The search covers 10 films that contain cobalt. Target: a density of states near the Fermi level of 0.482 states/eV per atom, tolerance 0.030 states/eV per atom. Each candidate is calculated separately with PBEsol in GPAW 26.7.0. For each candidate, mean nearest-neighbour distance is already available from earlier calculations:

| candidate | crystal structure | film | mean nearest-neighbour distance (Å) |
|---|---|---|---|
| CoNiSiGe(010) | Pmc2_1 | 5.8 Å | 2.247 |
| CoCu3(110) | P4/mmm | 3.5 Å | 2.390 |
| CoNi2Si6(001) | Immm | 11.4 Å | 2.300 |
| Co2NiGe(110) | Heusler | 7.9 Å | 2.399 |
| Fe2Co3Si4(111) | – | 9 Å, Fe at the surface | 2.277 |
| Co2NiSi6(11-20) | P-3m1 | 5.6 Å | 2.288 |
| MnCoGe(11-20) | P6_3/mmc | 8.0 Å | 2.390 |
| CoPt(110) | P4/mmm | 5.6 Å | 2.593 |
| Fe2CoRh(110) | Heusler | 8.2 Å | 2.453 |
| CoNi2PtSi4(100) | P2_1/m | 7.7 Å | 2.283 |

Among films that contain cobalt, mean nearest-neighbour distance and density of states near the Fermi level mostly rise together in earlier results: a larger mean nearest-neighbour distance goes with a higher density of states near the Fermi level. The search uses this. The first candidate is Co2NiGe(110), with a density of states near the Fermi level of 1.192 states/eV per atom. The last value is too high. Moving to a smaller mean nearest-neighbour distance, the next candidate is CoNiSiGe(010), with 2.247 Å. It gives 0.486 states/eV per atom. The target of 0.482 states/eV per atom is met by this crystal, and the search stops here.